**Finding the biaxial strain in the (001) plane that gives MnFe7B4 (Cmm2) the wanted density**

So, for MnFe7B4 (Cmm2), we're looking for the biaxial strain in the (001) plane where the density comes out at 7.89 g/cm³, within 0.02 g/cm³. Each run is a PBEsol calculation in VASP 6.6.1. Here the choice is fixed in advance: a run is possible at -1.2, 0, +1.2 and +2.4 % and at no other setting.

At +1.2 %, the first calculation comes out at 7.74 g/cm³.

So far the result is too low. We know that stretching a crystal usually lowers its density. That points us to 0 %, which comes out at 7.88 g/cm³. Here the result is inside the tolerance, and the search is done after two runs.